The question was at which biaxial strain in the (100) plane the Fermi velocity of Ti2CN (Pmm2) reached 2.436 ×10⁵ m/s, within 0.006 ×10⁵ m/s. I answered it with calculations using r2SCAN in VASP. I was limited to runs at -1.2, 0, +1.2 and +2.4 %, so no intermediate settings were tried.

My first run was at 0 %. It gave 2.518 ×10⁵ m/s. Too high, and one point was not enough to know the direction. A second run at +2.4 % gave 2.406 ×10⁵ m/s. A linear estimate from the previous two points gave about +1.8 %. I ran the nearest available setting, +1.2 %, which gave 2.434 ×10⁵ m/s. That met the target: at +1.2 % the value was 2.434 ×10⁵ m/s, against 2.436 ×10⁵ m/s, after three runs in total.

All runs mentioned so far are collected below in the order they were carried out.

```
strain (%)  mean Fermi velocity (×10⁵ m/s)
0                                    2.518
2.4                                  2.406
1.2                                  2.434
```